The aim is to find the pressure at which C (diamond) has a volume per atom of 5.586 Å³, within 0.005 Å³. Each run is a Tersoff calculation in LAMMPS 22 Jul 2025. A run can be set up at 0, 2, 4, 6 and 8 GPa, but not at any other setting.

At 0 GPa, the first value is 5.667 Å³. The current result is too high, and pressure lowers the volume per atom. The search therefore continues with 2 GPa, which gives 5.640 Å³.

A linear estimate from the last two runs points to about 6.0 GPa. The closest setting on offer is 6 GPa. It gives 5.589 Å³. The target is met at 6 GPa, where the value is 5.589 Å³. The search needed three runs.